At which biaxial strain in the (0001) plane does the volume per atom of Co2NiSi6 (P-3m1) reach 12.82 Å³, within 0.01 Å³? We answer this with PET-OMat-S calculations in UPET. The setting can take the values -1.5, -1, -0.5 and 0 %, and runs at intermediate settings are not possible.

The search begins at −1.5 %, which gives 12.71 Å³. The value so far is too low. Since stretching a crystal usually gives it more volume, the next run moves to −1 %. It gives 12.77 Å³. A straight line through the last two runs reaches the target at about −0.58 %. The nearest available setting is −0.5 %, which gives 12.82 Å³. With this, the target is met and the search is complete.

The table below lists all runs described above, in the order in which they were made.

```json
[
  {"strain (%)": -1.5, "volume per atom (Å³)": 12.71},
  {"strain (%)": -1, "volume per atom (Å³)": 12.77},
  {"strain (%)": -0.5, "volume per atom (Å³)": 12.82}
]
```